### Which pressure gives Al6CoCu4Ir (P2/m) the wanted lattice parameter a

At which pressure does Al6CoCu4Ir (P2/m) reach a lattice parameter a of 4.868 Å, to within 0.008 Å? This is settled by CHGNet 0.3.0 calculations run in the chgnet package. Runs can be done at 0, 4, 8 and 12 GPa only.

A first run is made at 0 GPa and gives 4.948 Å. Result too high at this point. It is known that pressure usually shortens the lattice parameters. Following that, 4 GPa was tried and gave 4.885 Å. Not far enough yet. Continuing to 12 GPa yields 4.821 Å. Drawing a straight line through the two latest results puts the target at about 6.1 GPa, so 8 GPa is used as the nearest available setting. Result: 4.847 Å. Search ends without a match. The target of 4.868 Å lies between the results for 4 GPa and 8 GPa, which are neighbouring settings, but neither is within tolerance. Closest is 4 GPa at 4.885 Å. A straight line between the two results reaches the target at about 5.8 GPa.